This workflow searches for the strain along [110] under uniaxial stress that brings the Fermi velocity of TiAl3 (I4/mmm) to 4.688 ×10⁵ m/s (tolerance 0.020 ×10⁵ m/s). Each run is a PW91 calculation in Elk 10.4.9. These calculations start from structures that had already been relaxed with PBEsol. The permitted settings are fixed at -2, -1, 0, +1 and +2 %, and no other values can be requested.

The first run, at 0 %, gives 4.566 ×10⁵ m/s. Too low. A single run cannot indicate the direction of change, so we try +1 % next, which gives 4.457 ×10⁵ m/s.

The last two runs, joined by a straight line, point to about -1.1 %. Running at the nearest available setting, -1 %, gives 4.677 ×10⁵ m/s. This meets the target of 4.688 ×10⁵ m/s within the tolerance, which concludes the search.